Which of 11 crystals that contain arsenic has a band gap on the k-point mesh of 1.5 eV, within 0.1 eV? The band gap on the k-point mesh is calculated for one candidate at a time with PBE+U in VASP. Gaps under 0.1 eV are given as zero. Each candidate's mean atomic mass, known in advance, is given below.

| candidate | structure | mean atomic mass (u) |
|---|---|---|
| Eu2Au12As6P | P-3 | 149.9 |
| Ni2HgAs2O8 | Fddd | 45.8 |
| Eu3AsBr3 | I4_132 | 110.1 |
| Gd14Sn3As12 | R3 | 119.2 |
| NiPbAsO4 | P-1 | 57.8 |
| LiFeAsO4 | Pnma | 28.8 |
| Sr2GdAs6 | P2_1/c | 86.9 |
| CoSnAs6O18 | P1 | 35.2 |
| VFe2As3O12 | Cmm2 | 32.2 |
| Cr3AsF12 | Im-3m | 28.7 |
| EuAsP9 | Cmc2_1 | 46.0 |

For crystals that contain arsenic, earlier results indicate that the band gap on the k-point mesh mostly falls as the mean atomic mass rises: a higher mean atomic mass usually means a smaller band gap on the k-point mesh. This informs the selection.

The first candidate, LiFeAsO4, gives a band gap on the k-point mesh of 2.2 eV.

Too high, so the search turns to a higher mean atomic mass, choosing NiPbAsO4 (57.8 u), which gives 1.5 eV.

It is thus the crystal sought, found after two runs.